The search for a given electron affinity among sheets that contain tellurium

This section searches 16 sheets that contain tellurium for one whose electron affinity equals 5.135 eV, allowing a deviation of 0.060 eV. Each candidate is calculated separately in SIESTA 5.4.2 with LDA. For each candidate, the band gap has been determined in previous calculations, as summarised in the table below.

| candidate | form | band gap (eV) |
|---|---|---|
| Hf3TeSeS4 | single layer | 0.493 |
| Sc2TeSe2 | single layer | 0.916 |
| MoTe4Br | 2 layers | 0.779 |
| WTeSe | 2 layers | 1.104 |
| BaIn2Te4 | single layer | 0.548 |
| WTe2 | 4 layers | 0.775 |
| Sb4Te5Se | single layer | 0.605 |
| InTe | turned 180°, Te over a hollow | 0.898 |
| Bi2Te2Se | 3 layers | 0.374 |
| GaGeTe | single layer | 1.006 |
| Sb2Te3 | 2 layers | 0.388 |
| GeTe | single layer | 0.670 |
| W2TeS3 | 2 layers | 0.740 |
| Sc2Te3 | 3 layers | 0.192 |
| NaSbTeSe | single layer | 0.319 |
| GeSnBi4Te8 | 2 layers | 0.512 |

For sheets that contain tellurium, previous results suggest that the band gap and the electron affinity tend to move in opposite directions: those with a larger band gap mostly have a smaller electron affinity. This serves as a guide in the present search.

The calculation for GaGeTe, taken first, gives 4.051 eV. The result is below the target, which points to a crystal with a smaller band gap. For Hf3TeSeS4, with a band gap of 0.493 eV, the value obtained is 5.188 eV. This crystal is therefore the one that was sought, and the search ends after two runs.